Screening crystals of four elements by longitudinal speed of sound

Here the task is to find, among 11 crystals of four elements, a crystal with a longitudinal speed of sound of 2.847 km/s, within 0.200 km/s. The longitudinal speed of sound is calculated in MACE 0.3.16 with MACE-MPA-0, candidate by candidate. The volume per atom of every candidate is known from previous calculations and is collected in the following table.

\begin{tabular}{lrr}
\hline
candidate & structure & volume per atom (Å³) \\
\hline
GaInAsN & P3m1 & 19.5 \\
Cr2WMoSi8 & P-1 & 12.9 \\
HfSi2GeO8 & P2\_1 & 18.3 \\
RbGaSiO4 & P6\_3 & 16.2 \\
NiPtSiGe & Pm & 14.5 \\
CdHg3Te3S & Pmm2 & 34.4 \\
CdCuGeO4 & Pmc2\_1 & 11.5 \\
Al2GaIn3Sb6 & P-4m2 & 32.8 \\
Ba2RuSnO6 & P4/mmm & 14.2 \\
ZrCrCN & P4/mmm & 10.7 \\
SrCaC2O6 & R-3 & 13.7 \\
\hline
\end{tabular}

Since earlier results for crystals of four elements mostly pair a larger volume per atom with a lower longitudinal speed of sound, the candidates are chosen accordingly.

1. The calculation for the first candidate, SrCaC2O6, yields 5.882 km/s.
2. Since the value is too high, Al2GaIn3Sb6 is chosen next for its larger volume per atom of 32.8 Å³. It yields 3.798 km/s.
3. The value exceeds the target, so the search moves to a larger volume per atom, taking CdHg3Te3S (34.4 Å³). Its result is 2.832 km/s.

The result agrees with 2.847 km/s within the tolerance, which identifies this crystal as the one sought.